# Setting the density of states near the Fermi level of Ca (fcc) by variation of pressure

Target: density of states near the Fermi level of Ca (fcc) equal to 1.20 states/eV per atom, within 0.01 states/eV per atom. The pressure needed is found from PBEsol calculations in FLEUR. Calculations can be carried out at 0, 0.5, 1 and 2 GPa and at no other settings.

A first run at 0 GPa gives 1.25 states/eV per atom. With the first value too high and the first setting already at the edge of the range, all remaining candidates lie on one side. The run at 1 GPa followed, giving 1.20 states/eV per atom. The target of 1.20 states/eV per atom is met at 1 GPa (1.20 states/eV per atom). Total: two runs.